## The density of HfSnS4 (P-4m2) as a function of pressure

For HfSnS4 (P-4m2), the pressure is sought at which the density comes to 5.50 g/cm³, with a tolerance of 0.03 g/cm³. Each run uses MACE-MPA-0 as implemented in MACE 0.3.16. The available runs are restricted to the settings 0, 1.5, 3 and 6 GPa.

Starting at 3 GPa, the calculation returns 5.63 g/cm³. It is known that pressure raises the density. With the present value too high, the appropriate next setting is 1.5 GPa, and it gives 5.49 g/cm³. The value is within the tolerance of the target, so the search stops here, after two runs in total. The setting for exactly 5.50 g/cm³, interpolated between the runs, is about 1.61 GPa.